Finding the right pressure for a target density of HfSnO4 (P-4m2)

We want to find the pressure at which HfSnO4 (P-4m2) has a density of 8.930 g/cm³, to within 0.040 g/cm³. The calculations use PBEsol in ABINIT. Keep in mind that the runs are limited to 0, 5, 10, 15 and 20 GPa.

We start at 10 GPa and get 9.367 g/cm³.

The current value is too high. From physics, pressure raises the density, so the search moves on to 0 GPa. The result is 8.911 g/cm³.

This is within the tolerance, and no further runs are needed.

Between the runs, interpolation suggests 8.930 g/cm³ is reached precisely at about 0.42 GPa.